Calculations with PBE in Quantum ESPRESSO determine the pressure at which the volume per atom of LiNbS2 (P6_3/mmc) comes to 14.7 Å³, within 0.1 Å³. The choice of setting is restricted to 0, 2, 4 and 8 GPa.

First run: 0 GPa, with 15.9 Å³.

With the value too high and given that pressure lowers the volume per atom, the next run uses 4 GPa. It gives 15.2 Å³.

A linear estimate from the last two runs puts the target near 6.9 GPa. The closest setting available is 8 GPa, which gives 14.6 Å³.

The target 14.7 Å³ is met within the tolerance, which ends the search after three runs.